It is to be determined at which biaxial strain in the (001) plane the volume per atom of NiCu4Ag2 (I4mm) is 13.316 Å³, with a tolerance of 0.005 Å³. PET-OMat-S calculations in UPET are used for this. The choice of setting is confined to -4.5, -3, -1.5 and 0 %, as runs cannot be performed anywhere else.

A first run was made at 0 %, giving 13.340 Å³. Because stretching a crystal usually gives it more volume, a value that is too high indicates on which side the next setting should lie. The run is therefore made with −3 %. It gives 13.281 Å³. The linear estimate based on the last two runs is about −1.2 %. Since −1.5 % is the nearest available setting, it was chosen, giving 13.316 Å³. The result lies within the tolerance of the target, and no further runs are made. In total, three runs were required.